## Search for a given formation energy among crystals that contain calcium

Which of 10 crystals that contain calcium has a formation energy of -1.98 eV/atom, within a tolerance of 0.09 eV/atom? To answer this, the formation energy is computed for each candidate in turn with PBE in CP2K. The volumes per atom of the candidates are known from previous calculations and are given below.

\begin{tabular}{lrr}
\hline
candidate & structure & volume per atom (Å³) \\
\hline
CaZn2Si2 & P4/nmm & 18.587 \\
CaGa4O7 & C2/c & 14.245 \\
BaCaZn2Ge2 & P-6m2 & 25.687 \\
BaCaSn2O6 & P4/mmm & 14.351 \\
CaAl8InCo2 & Cmmm & 18.314 \\
SrCaCd2 & Heusler & 31.982 \\
Ca2TiSnO6 & R3m & 12.885 \\
CaAuAs & P6\_3/mmc & 23.141 \\
Cs4CaSn2PbBr12 & I4/mmm & 41.211 \\
CaWO4 & I4\_1/a & 13.568 \\
\hline
\end{tabular}

Among crystals that contain calcium, previous calculations indicate that a larger volume per atom generally accompanies a higher formation energy. The search is directed accordingly. For Ca2TiSnO6, the first candidate, the formation energy is found to be -2.52 eV/atom. Since the value falls short of the target, the search turns to a crystal with a larger volume per atom, namely CaAl8InCo2 (18.314 Å³). The result is -0.27 eV/atom. A linear estimate from the last two results puts the target near a volume per atom of 14.188 Å³. Of the candidates still available, CaGa4O7, at 14.245 Å³, is closest, and its calculation yields -2.04 eV/atom. The result matches the target of -1.98 eV/atom, so this crystal is the one sought, found after three runs.